The aim is to find the strain along [010] under uniaxial stress at which the density of ZrHf2Te3Se3 (Cm) equals 7.42 g/cm³ to within 0.01 g/cm³. Calculations were performed with PBE+D3(BJ) in VASP 6.6.1. Calculations are available only at -2, -1, 0, +1 and +2 %.

The search starts at 0 %, with a result of 7.37 g/cm³.

Because stretching a crystal usually lowers its density and the present value is too low, setting -2 % was taken next. It gave 7.46 g/cm³.

Drawing a straight line through the last two points places the target at about -1.1 %. The run at -1 %, the nearest available setting, gives 7.42 g/cm³.

This meets the target within the tolerance, so the search terminates.

The runs described above are listed below in the order in which they were performed.

| strain (%) | density (g/cm³) |
|---|---|
| 0 | 7.37 |
| -2 | 7.46 |
| -1 | 7.42 |